### Matching a target estimated Vickers hardness across crystals of space group Pm

Among 10 crystals of space group Pm, we look for an estimated Vickers hardness of 5.48 GPa, within 0.40 GPa. One candidate at a time, PET-OMAD-S calculations in UPET 0.3.1 give the estimated Vickers hardness.

The table below lists the volume per atom of each candidate from earlier calculations.

```json
[
  {"candidate": "Al5InAs3P3", "volume per atom (Å³)": 22.4},
  {"candidate": "Al3InAs4", "volume per atom (Å³)": 24.1},
  {"candidate": "Si3Ge2SnN8", "volume per atom (Å³)": 12.0},
  {"candidate": "Al2Ga2PN3", "volume per atom (Å³)": 12.9},
  {"candidate": "AlGaAsP", "volume per atom (Å³)": 21.5},
  {"candidate": "Al3InP4", "volume per atom (Å³)": 21.6},
  {"candidate": "Al3InN4", "volume per atom (Å³)": 11.6},
  {"candidate": "Al7InSb3As2P3", "volume per atom (Å³)": 24.6},
  {"candidate": "Al5GaN6", "volume per atom (Å³)": 10.6},
  {"candidate": "Ga2In2AsN3", "volume per atom (Å³)": 15.9}
]
```

We choose candidates using a trend from earlier results for crystals of space group Pm: where the volume per atom is larger, the estimated Vickers hardness is mostly lower.

We start with Ga2In2AsN3, which gives 6.22 GPa. Too high, so we pick AlGaAsP, with a larger volume per atom of 21.5 Å³, and get 6.02 GPa. This is too high, so we move to a crystal with a larger volume per atom: Al5InAs3P3, with 22.4 Å³. It gives 5.41 GPa. The search therefore ends with this crystal as the one we are looking for.